Screening crystals of three elements for a target Debye temperature

Which of 9 crystals of three elements has a Debye temperature of 833.1 K, within 20.0 K? The candidates were calculated one at a time with r2SCAN in the unnamed plane-wave code to answer this. Earlier calculations give the mean nearest-neighbour distance of every candidate, and these values are collected in the following table.

```
candidate	structure	mean nearest-neighbour distance (Å)
TiSi3O8	P2/m	1.795
Ga6P5N	P31m	2.189
InAuPd2	P-3m1	2.747
GaAlAs2	P3m1	2.454
TiAlAg2	P4mm	2.796
Sc3Al2N5	Immm	2.109
NbAl10W	P312	2.755
AlInO3	R-3c	1.940
GaIn3O6	R-3	2.045
```

Earlier results for crystals of three elements show that those with a larger mean nearest-neighbour distance mostly have a lower Debye temperature, and this guided the choice of candidates.

The first calculation, for GaIn3O6, gives a Debye temperature of 460.9 K. The value is too low, which points to a crystal with a smaller mean nearest-neighbour distance, and TiSi3O8, whose mean nearest-neighbour distance is 1.795 Å, yields 1081.0 K. Drawing a straight line through the last two points gives a mean nearest-neighbour distance of roughly 1.895 Å for the target, and the nearest remaining candidate, AlInO3 (1.940 Å), yields 549.6 K. No untried candidate lies in the range where the search now points. The results so far, read together with the guiding rule, indicate a mean nearest-neighbour distance between 1.795 Å and 1.940 Å for the wanted crystal, and every candidate not yet computed lies outside it. The search therefore concludes here, with TiSi3O8 at 1081.0 K as the closest result.